The aim is to find the number of layers at which the band gap of HfS2 (CdI2 type) comes to 0.971 eV, within 0.010 eV. Calculations with PBEsol in CP2K 2026.2 are used for this. The crystal structures had been relaxed beforehand with a different method, PBE+D3(BJ). The runs are restricted to the settings 1, 2, 3 and 5 layers. Intermediate values cannot be computed.

A first run is made at 3 layers. It gives 1.068 eV. Too high. With one run only, the direction is unclear, and a second run at 2 layers is made. It yields 1.107 eV. The direction was wrong, and so the next run is made at 5 layers. It yields 0.974 eV. This value meets the tolerance, and no further runs are needed.